The task: among 12 crystals that contain niobium, find one with a mean nearest-neighbour distance of 2.76 Å, within 0.04 Å. Each candidate takes an r2SCAN calculation in the unnamed code, run one after another. Here are the candidates with their known mean atomic mass:

| candidate | structure | mean atomic mass (u) |
|---|---|---|
| HfNbCN | P3m1 | 74.35 |
| Ti3NbN4 | Pmmm | 36.57 |
| LaNbInC | P6_3mc | 89.66 |
| NbWC2 | Imm2 | 75.19 |
| HfNb | Cm | 135.70 |
| NbRu3 | Cu3Au type | 99.03 |
| NbV3O8 | Cm | 31.14 |
| NbPd2 | I4/mmm | 101.92 |
| NbMoSi | P-62m | 72.31 |
| Nb6CoRh | Pm-3 | 89.91 |
| Nb2O5 | Pmmn | 37.97 |
| TaNbTe8 | P422 | 129.47 |

In earlier results for crystals that contain niobium, the mean nearest-neighbour distance mostly rises with the mean atomic mass, so a higher mean atomic mass points to a larger mean nearest-neighbour distance. This guides our choice.

1. The calculation for TaNbTe8, the first candidate, gives 2.89 Å.
2. Too high. We pick a crystal with a lower mean atomic mass, NbPd2 (101.92 u), and get 2.75 Å.

This is the crystal we were looking for.